### Control of the band gap of Ag3AsO3 (R3c) by biaxial strain in the (0001) plane

We determine, with AM05 in SIESTA, the biaxial strain in the (0001) plane at which Ag3AsO3 (R3c) attains a band gap of 1.896 eV to within 0.009 eV. The underlying crystal structures were obtained by relaxation with PBEsol. The accessible settings are restricted to -2, -1, 0, +1 and +2 %.

The run at 0 % returns 1.944 eV. A second point is needed, as the value is too high and its trend unknown. At −2 %, it is 1.853 eV.

The linear estimate is about −1.1 %. Its nearest available setting, −1 %, returns 1.900 eV. This is within tolerance of the target, and no further runs are needed.